Strain along [0001] under uniaxial stress required for a given product of resistivity and mean free path in Be (hcp)

The aim is the strain along [0001] under uniaxial stress giving Be (hcp) a product of resistivity and mean free path of 21.2 ×10⁻¹⁶ Ω m², within 0.3 ×10⁻¹⁶ Ω m², found by LDA calculations in FLEUR. Structural relaxation preceded the calculations and was done with PBEsol. The runs are restricted to -2.4, -1.2, 0, +1.2 and +2.4 %.

Run one, at 0 %, gives 19.7 ×10⁻¹⁶ Ω m².

The value is too low, and one run does not show which way to go, so -2.4 % is tried next: 17.2 ×10⁻¹⁶ Ω m².

By a straight line through the two latest runs, the target lies at about +1.4 %, so +1.2 % is next, giving 21.0 ×10⁻¹⁶ Ω m².

This is within the tolerance of the target, and the search ends.